## Adjustment of strain along [001] under uniaxial stress to set the transverse strain of MgSe2O5 (C2/c)

Sought: the strain along [001] under uniaxial stress that gives MgSe2O5 (C2/c) a transverse strain of 0.21 % ± 0.05 %. Method: PBEsol. Program: VASP 6.6.1. Calculations are available only at -2.4, -1.2, +1.2 and +2.4 %.

An initial calculation at +2.4 % gives −0.46 %. The result is too low. The next setting, +1.2 %, was taken on the side indicated by the fact that a crystal that is stretched in one direction usually shrinks across it. It gave −0.23 %.

A straight line through the last two results puts the target near −1.1 %. At −1.2 %, the nearest setting available, the value is 0.24 %. The deviation from the target 0.21 % is within the tolerance, so the search stops here.